This search varies the biaxial strain in the (001) plane for Al2InAsP2 (I-4m2) until its volume per atom comes within 0.040 Å³ of 22.354 Å³. Each run uses GFN1-xTB in tblite. Runs are possible only at -3, -1.5, 0, +1.5 and +3 %.

A run at 0 % opens the search with 22.870 Å³.

Because stretching a crystal usually gives it more volume, a value that is too high calls for a step toward -1.5 %. That run yields 22.645 Å³.

A straight line through the last two results puts the target at roughly -3.4 %. At -3 %, the nearest setting available, the value is 22.381 Å³.

This meets the target of 22.354 Å³ within the tolerance, and the search stops.